### Which of the crystals that contain nickel has the density we need

The question for this entry: which of 15 crystals that contain nickel has a density of 10.786 g/cm³, within 0.200 g/cm³? We calculate the density with PET-OMat-S in UPET, one candidate at a time. For every candidate we already know the mean atomic mass. It is listed below.

```
candidate    structure  mean atomic mass (u)
In3Ni2Pd          Cmmm                 94.71
FeCoNi2B4           Pm                 34.43
Sr2NiWS6         Fm-3m                 61.01
Ni2Pd2Si3Sn         Pm                 66.65
TaCoNiSi2        I-4m2                 70.95
MnFeNi9Pt         Amm2                 69.51
FeNiO2            Imma                 36.63
FeNi4Pt           P3m1                 80.95
Co2NiPt5        I4/mmm                143.99
Ta8NiC4S8         R-3m                 86.23
Fe8Co3Ni         Pm-3m                 56.85
CoNiPt2Ge4          Pm                 99.79
AlNi              Amm2                 42.84
Co3NiSb3As5         Pm                 81.28
MnFe2Ni6Pd3       Pmm2                 69.84
```

For crystals that contain nickel, earlier results show a density that is mostly higher where the mean atomic mass is higher. We let this guide which candidate to try.

1. The first candidate is AlNi. Its density comes out as 5.757 g/cm³.
2. Too low. The next candidate is Ta8NiC4S8, with a higher mean atomic mass of 86.23 u, and it gives 9.382 g/cm³.
3. The linear estimate says a mean atomic mass of about 103.04 u. We pick CoNiPt2Ge4, whose mean atomic mass of 99.79 u is the closest available, and obtain 10.908 g/cm³.

That is close enough to 10.786 g/cm³, and this crystal is the one we were after.